**Search among crystals of three elements for a target Debye temperature**

Which of 12 crystals of three elements has a Debye temperature of 161.29 K, within 20.00 K? Candidates were calculated one at a time with PET-MAD-S 1.6+D3(BJ) in UPET.

Each candidate's mean nearest-neighbour distance, known from previous calculations, is shown in the table below.

```
candidate	mean nearest-neighbour distance (Å)
Cd6SeS5 (P3m1)	2.54
SrV2O6 (Fm-3m)	1.95
TaSbO5 (Pm)	1.92
ZnMoN2 (P6_3/mmc)	2.12
TaAgO3 (Fd-3m)	2.10
NaAsF4 (R-3m)	2.15
ScInN2 (C2/m)	2.24
CsK2P (Heusler)	3.48
VAlC2 (R3m)	1.89
LiGaS2 (I-42d)	2.31
YScN2 (P4/nmm)	2.24
Si2SnN4 (Imma)	1.86
```

Among crystals of three elements, earlier results had shown that the Debye temperature was mostly lower where the mean nearest-neighbour distance was larger. The candidates were picked with this in mind.

The calculation for Cd6SeS5, taken first, gave 192.34 K. The value was above the target. A larger mean nearest-neighbour distance was needed, and CsK2P, at 3.48 Å, gave 173.43 K. This crystal met the target within the tolerance, so the search ended here.